Which of 9 crystals that contain bismuth reaches a Fermi velocity of 3.402 ×10⁵ m/s, within 0.100 ×10⁵ m/s? To answer this, the Fermi velocity is calculated with PBEsol in VASP, one candidate after another. Before these calculations were carried out, the crystal structures had been relaxed with a different method, PBE.

Each candidate's mean atomic mass is available beforehand and is given in the following table.

| candidate | mean atomic mass (u) |
|---|---|
| Hg2BiCl (R3m) | 161.4 |
| Hg2BiBr (P3m1) | 172.5 |
| HfPdBi (I4mm) | 164.6 |
| CdSnBiSb (R3m) | 140.5 |
| Mn2BiSb (P-6m2) | 110.2 |
| Fe2BiP (P-6m2) | 87.9 |
| Hg2BiBr (R-3m) | 172.5 |
| NiPdBi2 (P-3m1) | 145.8 |
| CuBiSe2 (R3m) | 107.6 |

Among crystals that contain bismuth, a higher mean atomic mass has mostly gone together with a higher Fermi velocity in earlier results, which provides a guide for the search.

The first candidate is NiPdBi2, and its Fermi velocity is calculated to be 6.444 ×10⁵ m/s. The result is too high, so a candidate with a lower mean atomic mass is needed, and CuBiSe2, at 107.6 u, gives 3.371 ×10⁵ m/s. This crystal thus meets the target of 3.402 ×10⁵ m/s, which concludes the search.